Using EAM in LAMMPS, I searched for the pressure at which W (bcc) has a lattice parameter a of 3.1246 Å, to within 0.0030 Å. The available runs cover 0, 5, 10 and 20 GPa and nothing in between.

At 0 GPa the result is 3.1400 Å. At this point the value was too high, and it is known that pressure usually shortens the lattice parameters. Following that, I tried 5 GPa, which gave 3.1237 Å. That is within the tolerance, so I ended the search here after two runs. Between the runs, the interpolated setting for exactly 3.1246 Å is about 4.72 GPa.